# Candidates among crystals that contain molybdenum for a set volume per atom

optB88-vdW calculations in CP2K are run on 9 crystals that contain molybdenum, one at a time, until one shows a volume per atom of 24.41 Å³ within 0.50 Å³. The mean atomic mass of each candidate is known in advance and given below.

| candidate | mean atomic mass (u) |
|---|---|
| MoO3 (Cmcm) | 36 |
| Mo2Te3S (P3m1) | 101 |
| MoTeS (R3m) | 85 |
| InMo (CsCl type) | 105 |
| TaMoCN (P3m1) | 76 |
| WMo2TeO12 (Cm) | 43 |
| Mo2Te3S (Imm2) | 101 |
| Nb3W2Mo (P3m1) | 124 |
| WMoS4 (Cm) | 68 |

Earlier results for crystals that contain molybdenum show that those with a higher mean atomic mass mostly have a larger volume per atom. This guides the choice.

The search starts with MoO3, which yields 12.79 Å³. The last result is below the target, so Mo2Te3S (P3m1) follows, whose mean atomic mass of 101 u is higher. It yields 24.53 Å³. That matches the target of 24.41 Å³, and the search among the crystals stops here.